### Zn5Se2S3 (R3m): finding the pressure that gives a wanted minimum direct gap

At what pressure does the minimum direct gap of Zn5Se2S3 (R3m) reach 1.52 eV, within 0.01 eV? Calculations with PBEsol in Quantum ESPRESSO 7.5 were used to find out. Bear in mind that we can only look at 0, 1, 2 and 3 GPa, since those are the settings for which runs can be done here.

The search begins at 0 GPa, which gives 1.47 eV. The first run sat at one end of the available settings and its value came out too low. That leaves only the settings on one side, so the next run uses 2 GPa, which gives 1.57 eV. From the last two runs, a linear estimate places the target at about 1.0 GPa. At 1 GPa, the closest available setting, the result is 1.52 eV. That is close enough to the target of 1.52 eV, and the search ends.